A screen of crystals of space group P-4m2 for a chosen lattice parameter a

Target: a lattice parameter a of 4.222 Å, within 0.040 Å, from a pool of 8 crystals of space group P-4m2. Each run covers one candidate, using r2SCAN+D4 in the unnamed plane-wave code. The candidates and their known mean atomic masses are as follows.

| candidate | mean atomic mass (u) |
|---|---|
| AlGa2AsN4 | 37.17 |
| In2O3 | 55.53 |
| Bi2SBr2O | 104.30 |
| Bi2SI2O | 119.97 |
| GaInN2 | 53.14 |
| Bi2SCl2O | 89.49 |
| GaAlAs2 | 61.64 |
| CdHg3Te4 | 153.07 |

Earlier results for crystals of space group P-4m2 show that those with a higher mean atomic mass mostly have a larger lattice parameter a. This guides the choice of candidates. Starting from In2O3, the calculated lattice parameter a is 3.666 Å. With the result too low, we turn to Bi2SBr2O, which has a higher mean atomic mass (104.30 u). Result: 4.237 Å. Here the search ends, since this is the crystal that was looked for.